We look for the biaxial strain in the (100) plane at which Al2SiO5 (Pnma) has an in-plane stress of 9.16 GPa, within 1.00 GPa, using rigid-ion Morse calculations in LAMMPS. Calculations are available only at the following settings: -3, -1.5, +1.5 and +3 %.

The search begins at -3 %, with a result of -10.44 GPa. So far the result is too low. It is known that more stretching needs more tensile stress. The search therefore continues with +1.5 % and obtains 4.63 GPa. From the last two runs, a linear estimate gives about +2.9 %. The closest available setting, +3 %, yields 8.86 GPa. This meets the target: at +3 % the value is 8.86 GPa, after three runs.